For In6PtGe2O9 (Fm-3m), the density should reach 7.180 g/cm³, give or take 0.004 g/cm³. The setting varied is the biaxial strain in the (001) plane, and each run uses SevenNet-l3i5 in SevenNet. Runs are available only at the following settings: 0, +0.5, +1 and +1.5 %.

The search starts at 0 %, which gives 7.263 g/cm³. The value so far is too high. Since stretching a crystal usually lowers its density, the next setting to try is +0.5 %, and it gives 7.236 g/cm³. A straight line through the last two runs reaches the target at about +1.54 %. The nearest available setting is +1.5 %, which gives 7.181 g/cm³. The result lies within the tolerance, and the search is finished.